Among 9 crystals that contain sulfur, the one with a band gap of 2.277 eV, within 0.090 eV, was sought. The band gap was calculated for one candidate at a time with RPBE in PySCF 2.15.1. The structures used had been relaxed beforehand with r2SCAN. Known values of mean atomic mass for the candidates are given in the table.

| candidate | structure | mean atomic mass (u) |
|---|---|---|
| ZnS | zinc blende | 49 |
| Ta2S5 | I4/mmm | 75 |
| Ta2S5 | C2/m | 75 |
| SrSnS3 | P6_3mc | 61 |
| ZnS | rock salt | 49 |
| ZnS | P6_3mc | 49 |
| Ta2S5 | Pbam | 75 |
| Ta2S5 | P2/m | 75 |
| SnS2 | I-42d | 61 |

Earlier results for crystals that contain sulfur show that those with a higher mean atomic mass mostly have a smaller band gap. This relation was used to guide the choice of candidates.

The search was begun with Ta2S5 (Pbam), for which 0.600 eV was obtained.

As the value fell short of the target, SrSnS3, whose mean atomic mass is lower at 61 u, was calculated next and gave 0.256 eV.

The calculation for SrSnS3 contradicted the rule of thumb by moving away from the target. Other factors besides the mean atomic mass are therefore involved, and the search was continued. A crystal with a lower mean atomic mass was needed after this low value, and ZnS (zinc blende), at 49 u, was calculated, giving 2.280 eV.

This crystal is thus the one that was looked for, and no further candidates were calculated.